From a set of 10 crystals that contain hafnium, a crystal with a Young's modulus of 121.3 GPa, within 9.0 GPa, is to be found. For this, PET-OMat-S calculations in UPET 0.3.1 are carried out on one candidate after another. Values of the formation energy from earlier calculations are available for all candidates and are collected below.

```
candidate	formation energy (eV/atom)
HfCo2 (cubic Laves)	-0.3750
HfTiCuSb3 (Pmm2)	-0.3047
Hf2TiVN4 (P4mm)	-1.5899
MgHfAg2Se4 (P-3m1)	-0.6354
HfTiN2 (C2/m)	-1.7889
ZrHfNbN3 (P-3m1)	-1.5372
HfWMo2N2 (P4mm)	-0.6255
Hf2Nb2VN5 (I4/mmm)	-1.2849
ZrHf2TiN4 (I4/mmm)	-1.7837
Hf4Zn3 (P6/mmm)	-0.1726
```

The choice of the next candidate is guided by earlier results for crystals that contain hafnium, in which a higher formation energy is mostly accompanied by a lower Young's modulus.

The first crystal taken up is ZrHfNbN3, and its Young's modulus is found to be 316.4 GPa. The result lies above the target. Moving to a higher formation energy, the next candidate is HfWMo2N2 (-0.6255 eV/atom), which gives 350.7 GPa. The result for HfWMo2N2 moved away from the target, contrary to the rule of thumb, which shows that the formation energy is not the only factor. The search continues. Because the result lies above the target, the choice falls on a crystal with a higher formation energy, namely Hf4Zn3 (-0.1726 eV/atom). The calculated value is 121.8 GPa. This lies within the tolerance, and the crystal is accordingly the one being looked for.